Target: effective electron mass of 1.196 mₑ ± 0.040 mₑ among 11 crystals that contain titanium. Candidates are calculated one by one with LDA in GPAW 26.7.0. The crystal structures had been relaxed with PBEsol before these calculations.

Earlier calculations give the minimum direct gap of each candidate:

```
candidate	minimum direct gap (eV)
TiGeO4 (F-43m)	4.29
Ti2N2O (Cmc2_1)	2.14
TiGe2O6 (C2)	4.16
HfTiPb2O6 (R3m)	2.61
TiZnO3 (C2/m)	3.54
CdTiO3 (R-3)	3.01
HfTi2SnO8 (P2)	3.12
TiSnPb2S6 (Amm2)	1.19
BaTiAl2O6 (P4/mmm)	0.90
Sr2TiPbO6 (P4mm)	1.43
Ca2TiGeN4 (I-4)	2.89
```

Among crystals that contain titanium, a larger minimum direct gap has mostly gone with a larger effective electron mass in earlier results. The search uses this to pick candidates.

First candidate: TiZnO3, effective electron mass 1.436 mₑ. Too high. HfTi2SnO8, whose minimum direct gap is 3.12 eV, is smaller in minimum direct gap and gives 1.208 mₑ. The result is close enough to 1.196 mₑ, and the search ends with this crystal.